### Controlling the mean nearest-neighbour distance of SiGe (zinc blende) with the share of Ge replaced by C

Using UPET 0.3.1 with PET-OMAD-S, we search for the share of Ge replaced by C at which the mean nearest-neighbour distance of SiGe (zinc blende) equals 1.930 Å to within 0.020 Å. The settings open to us are limited to 0, 25, 50, 75 and 100 %, so only these can be considered.

Our starting point is 0 %. There the result is 2.397 Å. Too high at the first, end-of-range setting. That leaves settings on one side only. The next, 50 %, gives 2.064 Å. A linear estimate from the last two runs points to about 70 %. The nearest setting we can use is 75 %, and it gives 1.994 Å. If we draw a straight line through the last two results, it meets the target near 98 %. We therefore run at 100 %, the closest available setting, and obtain 1.887 Å. The search ends without a matching setting. The settings 75 % and 100 % are neighbours, and the target of 1.930 Å lies between their results, but neither result falls within the tolerance. The closer of the two is 100 %, with 1.887 Å. A straight line between the two results would reach the target at about 90 %.